For SiC (R3m), we vary the strain along [11-20] under uniaxial stress until the transverse strain matches -0.11 % to within 0.02 %, calculated with PBEsol in VASP 6.6.1. No setting other than -1.6, -0.8, +0.8 and +1.6 % can be sampled.

The first run, at -0.8 %, gives 0.12 %. The value obtained so far is too high. It is known that a crystal that is stretched in one direction usually shrinks across it, so the search moves to +0.8 % and obtains -0.12 %.

No further adjustment is required, as this result meets the tolerance. Exactly -0.11 % would follow at approximately +0.733 %, by interpolation between runs.